This section searches 13 cadmium-doped crystals that contain carbon for a crystal with a change in volume per atom of 1.0 %, allowing a deviation of 0.1 %. Calculations with r2SCAN in the unnamed plane-wave code are carried out for one candidate after another.

From earlier calculations, the distance to the site's neighbours is known for every candidate. The values are shown below.

```
candidate  crystal structure                      defect  mean distance to neighbours (Å)
Sc6In2CN               Fm-3m  Cd-doped, cell of 40 atoms                           3.1663
Ti2InC              P6_3/mmc  Cd-doped, cell of 32 atoms                           3.0804
CuBC4N4                P-43m  Cd-doped, cell of 40 atoms                           2.1643
ZnCN2                  I-42d  Cd-doped, cell of 48 atoms                           2.2110
Sc4C3                  I-43d  Cd-doped, cell of 28 atoms                           2.3293
Al2TeC                   R3m  Cd-doped, cell of 64 atoms                           2.1709
GaMo2C              P6_3/mmc  Cd-doped, cell of 32 atoms                           2.9600
NaIn2TlC2              P-6m2  Cd-doped, cell of 24 atoms                           3.6349
Ti3AlC                 Pm-3m  Cd-doped, cell of 35 atoms                           2.9981
TiV3Al2C2               P3m1  Cd-doped, cell of 32 atoms                           2.8668
Nb2AlC              P6_3/mmc  Cd-doped, cell of 32 atoms                           3.0198
Nb2GaC              P6_3/mmc  Cd-doped, cell of 32 atoms                           3.0242
TaC                rock salt  Cd-doped, cell of 54 atoms                           2.3338
```

Earlier results for cadmium-doped crystals that contain carbon show that those with a larger distance to the site's neighbours mostly have a smaller change in volume per atom. This guides the choice of candidates.

The calculation for Cd-doped Ti2InC, the first candidate, gives 0.0 %. The value falls short of the target. The next choice is Cd-doped TiV3Al2C2, which has a smaller distance to the site's neighbours of 2.8668 Å, and the calculation gives 1.5 %. From the last two results, a linear estimate puts the target at a distance to the site's neighbours of about 2.9380 Å. The best match among the remaining candidates is Cd-doped GaMo2C, with 2.9600 Å. It gives 1.0 %. Since this result is within the tolerance of the target value, the search among the candidates is complete.